## Matching a target longitudinal speed of sound within crystals of four elements

The search covers 15 crystals of four elements. The goal is a longitudinal speed of sound of 2.958 km/s within 0.200 km/s, calculated for each candidate in turn with PET-OMat-S in UPET.

The following table shows, for each candidate, the mean nearest-neighbour distance that earlier calculations report.

| candidate | structure | mean nearest-neighbour distance (Å) |
|---|---|---|
| TiTaCrN3 | P-3m1 | 2.11 |
| Ga2InAsN2 | P3m1 | 2.07 |
| B3SbAsP | P3m1 | 2.06 |
| Ti3NbSi4Ge4 | C2 | 2.57 |
| Cd8TeSe4S3 | R3m | 2.63 |
| AlInBSb3 | Cc | 2.47 |
| GaInAg2Te4 | Ama2 | 2.73 |
| HfTiPb2N4 | Pmc2_1 | 2.07 |
| Mg2Zn5CdTe8 | R3m | 2.71 |
| NdFeAgSi3 | P-6m2 | 2.58 |
| Ca2TiMnO6 | P4/mmm | 2.06 |
| HfNbRuN3 | P3m1 | 2.17 |
| TiVSiGe | Cm | 2.60 |
| Al4GaB7N12 | P3m1 | 1.63 |
| MgZnTeSe | Cc | 2.57 |

Among crystals of four elements, those with a larger mean nearest-neighbour distance mostly have a lower longitudinal speed of sound in earlier results, and this guides our choice.

The search begins with HfNbRuN3. The calculation yields a longitudinal speed of sound of 6.216 km/s. The value is too high. Next is Cd8TeSe4S3, whose mean nearest-neighbour distance of 2.63 Å is larger, and the result is 3.569 km/s. That is too high, so the next candidate has a larger mean nearest-neighbour distance: Mg2Zn5CdTe8, with 2.71 Å. It gives 3.526 km/s. To bring the value down, you take GaInAg2Te4, with a larger mean nearest-neighbour distance (2.73 Å), and obtain 3.028 km/s. That matches the target of 2.958 km/s, and the search ends after four runs.